The aim of this numerical experiment is to find, among 13 crystals that contain arsenic, one whose minimum direct gap is 1.3 eV within 0.1 eV. The minimum direct gap is calculated with RPBE in SIESTA, one candidate at a time. The starting point is the mean nearest-neighbour distance of the candidates, taken from earlier calculations and given in the following table.

```
candidate            mean nearest-neighbour distance (Å)
BaLiAs (P-6m2)                                     2.962
AlAs (zinc blende)                                 2.510
Al3SbAs2 (P3m1)                                    2.543
Al2GaAs2P (P3m1)                                   2.466
AlInAs2 (R3m)                                      2.562
Al3SbAsP (P3m1)                                    2.489
GaAlAs2 (R3m)                                      2.512
Al4AsP3 (Cm)                                       2.412
Al5As3P2 (R3m)                                     2.445
Al3Sb2As (Imm2)                                    2.590
Al2SbAs (P-4m2)                                    2.584
Zr4Co4Sb3As (P-43m)                                2.626
SrAs2O6 (P-31m)                                    1.981
```

In earlier results for crystals that contain arsenic, those with a larger mean nearest-neighbour distance have mostly shown a smaller minimum direct gap, and the selection of candidates relies on this.

As the first candidate we take Al3SbAs2. Its minimum direct gap comes out at 0.6 eV. Since the result lies below the target, we turn to a crystal with a smaller mean nearest-neighbour distance, namely Al4AsP3 at 2.412 Å. It gives 1.8 eV. From the last two results on a straight line, the target lies at about 2.467 Å in mean nearest-neighbour distance. The run on Al2GaAs2P (2.466 Å) gives 1.3 eV. Since the value falls inside the tolerance, the search ends here with this crystal as the one sought.